This entry records a search over pressure for Si (diamond). The target is a lattice parameter a of 5.3945 Å, within 0.0040 Å, and each run is a PBEsol calculation in Quantum ESPRESSO. The available runs cover 0, 1, 2 and 4 GPa and nothing in between.

My first calculation is at 0 GPa. It gives 5.4322 Å. With the value too high, I used what is known from physics: pressure usually shortens the lattice parameters. That pointed me to 2 GPa, and the run gave 5.3954 Å. This result meets the target within the tolerance, and two runs were enough.